Log: screening crystals that contain tin by elastic constant C33

Question for this entry: which of the 10 crystals that contain tin reaches an elastic constant C33 of 461 GPa (within 10 GPa)? Each candidate gets its own PET-MAD-S 1.6 calculation in UPET. Listing the volume per atom of each candidate, taken from calculations done before:

```
candidate    structure  volume per atom (Å³)
Cd2SnPb2Se5        R3m                26.349
ZrSi8SnC10         R3m                11.492
Rb2SnPbI6       P4/mmm                49.189
Cd2SnPb2S5         R3m                23.555
SiSn3Pb            R3m                33.276
CsSnICl2        P4/mmm                38.853
LiSn2As2          R-3m                23.542
InCuAuSn          P3m1                20.474
Si4SnC3           P3m1                13.830
Cd2SnPb2Te5        R3m                31.658
```

Among crystals that contain tin, a larger volume per atom has mostly gone with a lower elastic constant C33 in earlier results, so I let that guide the choice.

First run: InCuAuSn, with an elastic constant C33 of 142 GPa. To bring the value up I chose ZrSi8SnC10, whose volume per atom of 11.492 Å³ is smaller. Its result is 460 GPa. Close enough to 461 GPa. This is the one.